# A search among crystals with the Heusler structure that contain ruthenium for a chosen maximum instantaneous d-shell moment

My question here is which of 8 crystals with the Heusler structure that contain ruthenium reaches a maximum instantaneous d-shell moment of 3.200 μB, with a tolerance of 0.070 μB. I answered it by calculating candidates one after another with PBEsol+DMFT in w2dynamics 1.1.5 on the bands of Quantum ESPRESSO 7.5. The geometries come from an earlier relaxation with r2SCAN. The DMFT results are for the paramagnetic state at 600 K.

For each candidate I already have the maximum lasting d-shell moment from previous calculations, which the following table lists.

| candidate | max. lasting moment of a d shell (μB) |
|---|---|
| TaInRu2 | 0.06 |
| TiTaRu2 | 0.11 |
| MnGaRu2 | 2.84 |
| TaAlRu2 | 0.00 |
| TaCuRu2 | 0.15 |
| MnAlRu2 | 2.79 |
| AlGaRu2 | 0.15 |
| Ta2RuW | 0.04 |

My choice is guided by earlier results for crystals with the Heusler structure that contain ruthenium, in which those with a larger maximum lasting d-shell moment mostly also show a larger maximum instantaneous d-shell moment.

The search starts with TaInRu2. Its maximum instantaneous d-shell moment is 1.461 μB. The result is below the target. Moving to a larger maximum lasting d-shell moment, I took MnAlRu2, at 2.79 μB, which gives 3.131 μB. This crystal is the one sought, and two runs were enough to find it.